At which biaxial strain in its plane does the film height of Ga3Te2Se (single layer) come to 5.09 Å, within 0.01 Å? We answer this with calculations using LDA in CP2K 2026.2. The setup permits runs at 0, +1.5, +3 and +4.5 %. No intermediate or further settings enter the calculation.

We begin with a run at 0 %. It gives 5.23 Å.

With the first setting at the edge of the range and its value too high, the search has only one direction to go. It proceeds to +3 %, which gives 5.09 Å.

This is close enough to the target of 5.09 Å, and the protocol ends after two runs.